Locating a specified elastic constant C33 among crystals of space group P-62m

The search covers 11 crystals of space group P-62m. Target: an elastic constant C33 of 100.8 GPa, tolerance 9.0 GPa. Each candidate is calculated separately with PBEsol in Quantum ESPRESSO 7.5. Known mean nearest-neighbour distances of the candidates, from earlier calculations, are as follows.

| candidate | mean nearest-neighbour distance (Å) |
|---|---|
| TiPdSi | 2.4976 |
| Ba2SrCl6 | 3.0651 |
| Sc3Al3Ga2Ir | 2.6455 |
| CaLiP | 2.7351 |
| K5AgTe3 | 3.1223 |
| Sc3Al3Ga2Ni | 2.5994 |
| NaCaP | 2.8830 |
| Sc3Al3Ga2Pt | 2.6509 |
| TiNiSi | 2.4034 |
| BaNaP | 3.0918 |
| Al2Ir | 2.5692 |

Among crystals of space group P-62m, mean nearest-neighbour distance and elastic constant C33 mostly move in opposite directions in earlier results: a larger mean nearest-neighbour distance goes with a lower elastic constant C33. The search uses this.

Candidate 1: TiPdSi. Result: 243.0 GPa.

Since the value exceeds the target, NaCaP is chosen next for its larger mean nearest-neighbour distance of 2.8830 Å. Result: 100.0 GPa.

This crystal meets the target of 100.8 GPa within tolerance. The search ends after two runs.